The question for ZnCdO2 (P3m1) is which pressure puts its maximum zone-centre phonon frequency without LO shift at 547.3 cm⁻¹, allowing 7.0 cm⁻¹ either way. We find out with PBE+U calculations in VASP 6.6.1. Calculations were possible only at 0, 5, 10 and 20 GPa.

At 20 GPa, the first calculation gives 651.8 cm⁻¹. Because the starting setting was already at the edge of the range, a result that is too high leaves the search with only one direction to move in. Trying 5 GPa next gives 560.1 cm⁻¹. The direction was right, the step too small. At 0 GPa, further on, the result is 525.3 cm⁻¹. The results for 0 GPa and 5 GPa, two neighbouring settings, bracket the target of 547.3 cm⁻¹, but each lies outside the tolerance. The nearest is the one for 5 GPa, which gives 560.1 cm⁻¹. A straight line between the two results crosses the target at about 3.2 GPa.